The target was a minimum direct gap of 2.180 eV, with a tolerance of 0.080 eV, and the candidates were 10 crystals that contain potassium. Each run used PBE in ABINIT and covered a single candidate. For every candidate, the mean atomic mass had been known beforehand. The table below gave it.

| candidate | structure | mean atomic mass (u) |
|---|---|---|
| K3P | P6_3/mmc | 37 |
| K2TeBr6 | Fm-3m | 76 |
| K2PtBr6 | Fm-3m | 84 |
| KLiPdBr4 | Pmmm | 67 |
| CsKSnCl6 | F-43m | 56 |
| K2SnCl6 | Fm-3m | 46 |
| K3NaCr2O8 | P-3m1 | 27 |
| KMgH3 | cubic perovskite | 13 |
| K3Cr2AgO8 | P-3m1 | 33 |
| KNaTe2H2 | Pm | 53 |

Earlier data on crystals that contain potassium showed a higher mean atomic mass mostly paired with a smaller minimum direct gap. The next candidate was chosen with this in mind.

1. The first candidate was K3NaCr2O8, whose minimum direct gap came out as 3.040 eV.
2. The last value exceeded the target, so K2SnCl6, with its higher mean atomic mass of 46 u, was calculated next, giving 2.378 eV.
3. From the last two results, a linear estimate gave a mean atomic mass of about 52 u. Of those not yet calculated, KNaTe2H2 was nearest at 53 u. It gave 2.141 eV.

The value was close enough to 2.180 eV, and the search stopped with this crystal.